**Cu3Ag3SnSb (Pmm2): adjusting pressure to reach a required density**

The task is to find the pressure at which Cu3Ag3SnSb (Pmm2) has a density of 10.29 g/cm³, to within 0.06 g/cm³. Calculations with PET-OMat-S, run in UPET, are used for this. The admissible settings are 0, 4, 8 and 16 GPa, and no values between them are computed.

A first calculation at 0 GPa gives 9.03 g/cm³. Result so far: too low. Physical basis for the next step: pressure raises the density. Next setting: 8 GPa, giving 9.77 g/cm³.

A linear estimate gives about 13.6 GPa. The next run uses the nearest available setting, 16 GPa, and yields 10.31 g/cm³. The result lies within the tolerance of the target value, and the search stops after three runs.